### Matching a set minimum direct gap within a group of crystals of two elements

A minimum direct gap of 2.5 eV, within 0.2 eV, is sought among 12 crystals of two elements. Candidates are calculated one after another with LDA in FLEUR. Before the calculations, all structures were relaxed with PBE.

The mean atomic mass of each candidate is already known. It is listed below.

\begin{tabular}{lr}
\hline
candidate & mean atomic mass (u) \\
\hline
CaF2 (fluorite) & 26.0 \\
MgS (rock salt) & 28.2 \\
Tl2Te5 (I4/m) & 149.5 \\
ZrO2 (rutile) & 41.1 \\
SiO2 (P3\_221) & 20.0 \\
CdF2 (rutile) & 50.1 \\
CdSe (wurtzite) & 95.7 \\
Si2Sn (Imm2) & 58.3 \\
SiGe (zinc blende) & 50.4 \\
In2O3 (C2/m) & 55.5 \\
TiO2 (Fd-3m) & 26.6 \\
SrO2 (I4/mmm) & 39.9 \\
\hline
\end{tabular}

Among crystals of two elements, a higher mean atomic mass mostly goes with a smaller minimum direct gap, according to earlier results. The search made use of this.

The first calculation, for Si2Sn, gives 0.6 eV. This is too low. A crystal with a lower mean atomic mass is next. This is CaF2, with a mean atomic mass of 26.0 u. It gives 7.0 eV. A straight line through the last two results puts the target at a mean atomic mass of about 48.7 u. Of the remaining candidates, CdF2 comes nearest, with 50.1 u. It gives 2.6 eV. This crystal is the one sought. The search needed three runs in total.